Here we look for a crystal with a formation energy of -0.63 eV/atom, within 0.10 eV/atom, among 11 crystals of space group Pnma. One candidate at a time is calculated with SevenNet-l3i5 using SevenNet 0.13.0. From earlier calculations we already know the mean nearest-neighbour distance of each candidate. The table lists them.

| candidate | mean nearest-neighbour distance (Å) |
|---|---|
| Mg2SiO4 | 1.77 |
| CoAs | 2.30 |
| BaCO3 | 1.57 |
| NiGe | 2.37 |
| MgCO3 | 1.46 |
| CoReP | 2.23 |
| Sc2SnO5 | 1.98 |
| SrZrO3 | 2.21 |
| NbMnP | 2.40 |
| PtGe | 2.52 |
| SrCO3 | 1.54 |

What do earlier results for crystals of space group Pnma tell us? Mostly, a larger mean nearest-neighbour distance goes together with a higher formation energy, and we will let this guide the choice.

We begin with SrZrO3. Its calculated formation energy is -3.25 eV/atom. That falls short, so the next candidate is PtGe, with a larger mean nearest-neighbour distance of 2.52 Å. Its result is -0.49 eV/atom. From the last two results, a linear estimate points to a mean nearest-neighbour distance of roughly 2.50 Å. We try NbMnP, whose mean nearest-neighbour distance of 2.40 Å is nearest, and obtain -0.84 eV/atom. So far the search has not found a match. From the results and the rule that guided the search, the crystal we want should have a mean nearest-neighbour distance between 2.40 Å and 2.52 Å, yet none of the remaining candidates falls in that range. The closest result came from PtGe, with -0.49 eV/atom.